Among 10 films with (100) faces, the search looks for an electron affinity of 3.120 eV, within 0.040 eV. Each candidate receives its own calculation with PBE in PySCF 2.15.1. The geometries rest on a prior relaxation with PBEsol, a different method from the one used for the values. Earlier calculations provide the band gap of every candidate. The table shows these values.

| candidate | crystal structure | film | band gap (eV) |
|---|---|---|---|
| LaSbTe(100) | – | 9 Å, Te at the surface | 0.151 |
| Pb2SeS(100) | Pmn2_1 | 8.6 Å | 1.013 |
| Al3In2As5(100) | I-4m2 | 8.3 Å | 1.034 |
| In3SbP2(100) | Imm2 | 8.6 Å | 1.164 |
| BaTe3(100) | P-42_1m | 7.9 Å | 1.076 |
| IrSbTe(100) | Pca2_1 | 12.8 Å | 0.213 |
| Al5Sb3As2(100) | I-4m2 | 4.2 Å | 1.317 |
| KLiZnS2(100) | I-4m2 | 5.9 Å | 1.380 |
| Bi2Se3(100) | Pnma | 11.7 Å | 0.973 |
| In3As2P(100) | Imm2 | 6.4 Å | 0.477 |

For films with (100) faces, earlier results link a larger band gap to a smaller electron affinity in most cases. The choice of the next candidate follows this trend.

The first result, for Bi2Se3(100), is 4.369 eV. The result exceeds the target. The search moves to a larger band gap and takes KLiZnS2(100) (1.380 eV), which gives 3.148 eV. This matches the target of 3.120 eV, and the search ends after two runs.